# Picking out one of the crystals that contain tellurium by its density

Goal: find, among 10 crystals that contain tellurium, a crystal with a density of 5.7 g/cm³, within 0.2 g/cm³. We run PBEsol in the unnamed code on one candidate at a time. We already have the mean atomic mass for every candidate, listed below.

| candidate | structure | mean atomic mass (u) |
|---|---|---|
| Mg2CdHgTe4 | P3m1 | 109 |
| ZnHg2Te3 | I2_12_12_1 | 142 |
| Mg3HgTeS3 | Cm | 62 |
| Ru4Te5Se3 | R3 | 107 |
| TiNiTe4 | P2/m | 103 |
| Sc2Ge2Te4Se | Cm | 92 |
| Ag2HgSiTe4 | I-42m | 119 |
| Al6Ag2AsP3Te4 | Fmm2 | 66 |
| AlAuTe2 | I-42d | 120 |
| MgTe3 | P-42_1m | 102 |

So to pick the next candidate, we lean on what earlier results show for crystals that contain tellurium: those with a higher mean atomic mass mostly have a higher density.

First up is Ru4Te5Se3: 8.9 g/cm³.

The value being too high, the search turns to Mg3HgTeS3, which has a lower mean atomic mass (62 u). Its calculated value is 4.1 g/cm³.

This is too low. A crystal with a higher mean atomic mass is next. This is Sc2Ge2Te4Se, with a mean atomic mass of 92 u. It gives 5.7 g/cm³.

So the search stops here: this crystal is the one, found after three runs.